For WMo3C4 (P6_3/mmc), runs with LDA in SIESTA search for the biaxial strain in the (0001) plane that brings the in-plane stress to 8.962 GPa, within 2.000 GPa. Runs are possible only at -2.4, -1.2, +1.2 and +2.4 %.

The search begins at +2.4 %, with a result of 15.735 GPa. It is known that more stretching needs more tensile stress. With the current value too high, that points to +1.2 %, and the run there gives 8.261 GPa. This falls within the tolerance, so the search for 8.962 GPa ends with two runs.